The aim here is to find the biaxial strain in the (0001) plane at which ZrHf2Se6 (P-3m1) has a density of 7.03 g/cm³, give or take 0.03 g/cm³, using calculations with PBE+D3(BJ) in VASP 6.6.1. Any answer has to come from a short list, since runs are available at -2.4, -1.2, 0, +1.2 and +2.4 % and nowhere in between.

The first run, at +2.4 %, gives 6.75 g/cm³.

At this point the value is too low. It is well established that stretching a crystal usually lowers its density, so +1.2 % is the sensible next step. It gives 6.88 g/cm³.

The linear estimate from the two latest runs is about −0.2 %. Running at 0 %, the nearest possible setting, gives 7.01 g/cm³.

The result is within the tolerance, so the search finishes after three runs.